Which of these 8 crystals of space group R3m has an effective hole mass of 0.479 mₑ, give or take 0.020 mₑ? We work through them one by one with PBE+D3(BJ) runs in VASP. Earlier calculations give the minimum direct gap for all candidates, collected in this table.

```
candidate  minimum direct gap (eV)
CaMgPI                         2.4
Bi3SbS6                        0.4
Zr2BrN2Cl                      2.1
ZnIn2S4                        0.3
SiPbN2                         1.5
CaMgPCl                        2.0
MoSeS                          1.7
CaMgPBr                        2.1
```

Earlier results for crystals of space group R3m show that those with a larger minimum direct gap mostly have a larger effective hole mass, which helps pick the next candidate.

1. First candidate: MoSeS, with an effective hole mass of 0.767 mₑ.
2. The last result is above the target, so the search moves to a smaller minimum direct gap. ZnIn2S4, with 0.3 eV, gives 0.284 mₑ.
3. That falls short. Trying a larger minimum direct gap with SiPbN2 (1.5 eV) gives 0.560 mₑ.
4. Too high, so we chose Bi3SbS6, with a smaller minimum direct gap of 0.4 eV. It gives 0.344 mₑ.

Wrapping up the search here. None of the candidates we haven't tried has a minimum direct gap between 0.4 eV and 1.5 eV, which is where the results so far and the guiding rule say the wanted crystal should be. SiPbN2 came closest with 0.560 mₑ.